Runs with PBE+D3(BJ) in VASP are used to find the strain along [001] under uniaxial stress at which TiBrN (Pmmn) reaches a maximum zone-centre phonon frequency without LO shift of 638.5 cm⁻¹. A deviation of up to 0.4 cm⁻¹ is accepted. Calculations are available only at -4.5, -3, -1.5 and 0 %.

The starting point is 0 %. There the value is 643.2 cm⁻¹. The first run used an extreme setting. Its value was too high. Only settings on one side remain. The next run uses -3 %. It gives 638.2 cm⁻¹. The tolerance is met. The search took two runs in total.